Finding the share of Si replaced by Ge that gives Si3Sn (Fmm2) a chosen lattice parameter a

Which share of Si replaced by Ge gives Si3Sn (Fmm2) a lattice parameter a of 4.205 Å? A deviation of up to 0.008 Å is accepted. The lattice parameter a is calculated with GFN1-xTB in tblite 0.8.0. Only 0, 33.3, 66.7 and 100 % are open to calculation.

A first calculation at 33.3 % gives 4.090 Å. The value is too low. One run cannot tell the direction. We try 100 % next and get 4.209 Å. This is within the tolerance. The search ends.